Using r2SCAN in VASP, I searched for the biaxial strain in the (0001) plane at which Li2ZrN2 (P-3m1) has an effective electron mass of 0.685 mₑ, with a tolerance of 0.008 mₑ. Because the available runs cover just -1.6, -0.8, 0, +0.8 and +1.6 %, the question can only be answered to the resolution of these settings.

Starting at -0.8 % gives a value of 0.726 mₑ.

This is too high. One result is not enough to tell which way to move, so a second run was done at -1.6 %, and it gives 0.687 mₑ. The result at -1.6 %, 0.687 mₑ, meets the target of 0.685 mₑ, and the search was complete after two runs.